Here the goal is a substitution energy of 2.068 eV, to within 0.100 eV, and the candidates are 8 chlorine-doped crystals. Using r2SCAN in VASP 6.6.1, we calculate them one at a time.

We can start from earlier results, which give the following values of distance to the site's neighbours for the candidates.

| candidate | crystal structure | defect | mean distance to neighbours (Å) |
|---|---|---|---|
| Nb2SnC | P6_3/mmc | Cl-doped, cell of 32 atoms | 2.392 |
| Zn3CdTeS3 | P3m1 | Cl-doped, cell of 32 atoms | 2.704 |
| Zn3Al2S6 | R3 | Cl-doped, cell of 33 atoms | 2.410 |
| ZnCd5Se3S3 | P3m1 | Cl-doped, cell of 36 atoms | 2.781 |
| Zr2NbCN2 | Imm2 | Cl-doped, cell of 30 atoms | 2.550 |
| Zr2CN | R-3m | Cl-doped, cell of 32 atoms | 2.542 |
| LaTi2BiO6 | R32 | Cl-doped, cell of 30 atoms | 2.526 |
| ZnS | zinc blende | Cl-doped, cell of 32 atoms | 2.570 |

Earlier results for chlorine-doped crystals offer a useful guide: those with a larger distance to the site's neighbours mostly have a lower substitution energy.

The first candidate is Cl-doped LaTi2BiO6, with a substitution energy of 3.214 eV.

That is too high, so the next pick has a larger distance to the site's neighbours: Cl-doped Zn3CdTeS3, at 2.704 Å. It gives 0.292 eV.

Drawing a straight line through the last two points suggests a distance to the site's neighbours of roughly 2.596 Å. The nearest remaining candidate is Cl-doped ZnS (2.570 Å), which gives 2.064 eV.

That settles it: this crystal is the one we were after.